This memo covers a search through 9 point defects in crystals that contain sulfur for a change in volume per atom of -1.41 %, with a tolerance of 0.20 %. I run PET-OMat-S+D3(BJ) calculations in UPET on one candidate at a time. From earlier calculations I already have the distance to the site's neighbours of every candidate. They are listed here.

| candidate | crystal structure | defect | mean distance to neighbours (Å) |
|---|---|---|---|
| SnSeS | P6_3mc | 25% Cl | 2.8296 |
| Mo4Se3S5 | P3m1 | Bi-doped, cell of 36 atoms | 2.7691 |
| AlGaS3 | R-3 | 25% Si | 2.3714 |
| GaInS2 | P-3m1 | 6.25% As | 2.4335 |
| Sb2TeSeS | R3m | Si-doped, cell of 35 atoms | 2.2000 |
| In4TeSeS2 | P3m1 | Cl-doped, cell of 32 atoms | 2.7432 |
| Al2SeS | P-6m2 | As-doped, cell of 72 atoms | 2.4158 |
| Al4Se3S | P3m1 | Si-doped, cell of 32 atoms | 2.4064 |
| W2SeS3 | P3m1 | Bi-doped, cell of 24 atoms | 2.7250 |

Earlier results for point defects in crystals that contain sulfur show that those with a larger distance to the site's neighbours mostly have a larger change in volume per atom. I used this to guide the choice.

The first calculation, for SnSeS with 25% Cl, gives a change in volume per atom of 0.47 %.

Above the target, so next comes Bi-doped W2SeS3, whose distance to the site's neighbours is smaller at 2.7250 Å. It gives 4.54 %.

This is against the rule of thumb: Bi-doped W2SeS3 lies further from the target than before. Other factors besides distance to the site's neighbours play a part, so I keep searching. Since the result is above the target, I picked a crystal with a smaller distance to the site's neighbours: Si-doped Sb2TeSeS, at 2.2000 Å. It gives -1.31 %.

This crystal meets the criterion, so I stopped after three runs.